### Crystals that contain tantalum: selection by formation energy

Calculations with SCAN+rVV10 in VASP are made for one candidate after another, to find which of 14 crystals that contain tantalum has a formation energy of -0.5984 eV/atom within 0.1000 eV/atom.

From earlier calculations, the candidates have the following values of mean nearest-neighbour distance.

| candidate | structure | mean nearest-neighbour distance (Å) |
|---|---|---|
| Ta5NbC3 | P31m | 2.1750 |
| Ta3Ru | Fm-3m | 2.7617 |
| TaSi3Ge3C | P3m1 | 2.2122 |
| Ta2O5 | Cmmm | 1.9262 |
| Ta3Nb | Fm-3m | 2.8349 |
| ScTaPb2O6 | Pmm2 | 2.0417 |
| MgTaPt2 | P4/mmm | 2.7499 |
| Ti2TaW5 | I4/mmm | 2.7334 |
| TaIrGe | half-Heusler | 2.5648 |
| Ti2TaSi6 | C222 | 2.5500 |
| Ta3Mo | Fm-3m | 2.7981 |
| TaNb2W5 | I4/mmm | 2.7631 |
| TiTa3Si8 | C222 | 2.5266 |
| TaFePb2O6 | Pmm2 | 2.0111 |

Among crystals that contain tantalum, a larger mean nearest-neighbour distance has in earlier results mostly gone with a higher formation energy. The search makes use of this.

The search begins with TaFePb2O6. Its formation energy is calculated as -2.0543 eV/atom. Since the result is too low, Ti2TaSi6 is chosen next for its larger mean nearest-neighbour distance of 2.5500 Å. The result is -0.5116 eV/atom. This lies within the tolerance of the target, and the crystal is the one looked for. The search ends after two runs.